Choosing one of the crystals of space group Pa-3 by its volume per atom

The question here was which of the 9 crystals of space group Pa-3 reaches a volume per atom of 20.49 Å³ to within 0.40 Å³. I used rev-vdW-DF2 in CP2K and calculated the candidates one after the other. The candidates and their known mean atomic mass are given in the following table.

```
candidate  mean atomic mass (u)
PtSb2                     146.2
WSe2                      113.9
PtBi2                     204.3
PdTe2                     120.5
PdSe2                      88.1
GeN2                       33.5
HfSe2                     112.1
PtP2                       85.7
PtAs2                     115.0
```

My choice was guided by a trend in earlier results for crystals of space group Pa-3: those with a higher mean atomic mass mostly also have a larger volume per atom.

1. The first candidate I calculated was GeN2, and its volume per atom came out as 8.93 Å³.
2. Because the result was too low, I looked for a higher mean atomic mass and chose PdTe2 at 120.5 u. I got 25.41 Å³.
3. Using the last two results for a linear estimate, I expected the target at a mean atomic mass of about 94.5 u. Among the remaining crystals, PdSe2 with 88.1 u was the nearest, and its result was 20.50 Å³.

I took this crystal as the answer, having made three runs.